Among 15 aluminium vacancies we look for a crystal whose defect formation energy is 12.0 eV to within 0.5 eV. Each candidate is calculated separately with PBEsol, using VASP. Earlier calculations have already determined the outward shift of the neighbours of each candidate. These values are listed here.

```
candidate	crystal structure	defect	mean outward shift of neighbours (Å)
AlBAs2	I2_12_12_1	Al vacancy (site 2 of 2), cell of 31 atoms	-0.17
ScAl3O6	R3	Al vacancy (site 3 of 3), cell of 39 atoms	0.19
AlInAs2	Pmn2_1	Al vacancy, cell of 31 atoms	-0.24
Al2SbAs	P-4m2	Al vacancy, cell of 31 atoms	-0.31
Al3CuAg	P3m1	Al vacancy (12-fold site), cell of 29 atoms	-0.05
AlCoNi	P3m1	Al vacancy, cell of 26 atoms	-0.03
AlNi3	Cu3Au type	Al vacancy, cell of 31 atoms	-0.04
Ti4Al3Ga	Cmmm	Al vacancy (next to 3 Al, 1 Ga and 8 Ti), cell of 31 atoms	-0.01
AlIn2Sb2N	P3m1	Al vacancy, cell of 23 atoms	0.04
Al4GaInN6	Cm	Al vacancy (site 4 of 4), cell of 35 atoms	0.21
Al4InSb5	R3m	Al vacancy (site 3 of 4), cell of 29 atoms	-0.31
ScAlO3	R32	Al vacancy, cell of 39 atoms	0.25
AlN	rock salt	Al vacancy, +0.8% biaxial strain in the (111) plane, cell of 31 atoms	0.09
Al3Cu2Ir	Cmmm	Al vacancy (8-fold site), cell of 23 atoms	-0.11
Al	hcp	Al vacancy, cell of 47 atoms	-0.04
```

Among aluminium vacancies, earlier results show a common trend: the larger the outward shift of the neighbours, the higher the defect formation energy, in most cases. This trend directs the search.

The calculation for the Al vacancy in AlN, the first candidate, gives a defect formation energy of 5.1 eV.

Since the value falls short of the target, we turn to a crystal with a larger outward shift of the neighbours, the Al vacancy in ScAlO3 (0.25 Å). Its result is 11.9 eV.

Its result lies within the tolerance, so this is the crystal that was looked for.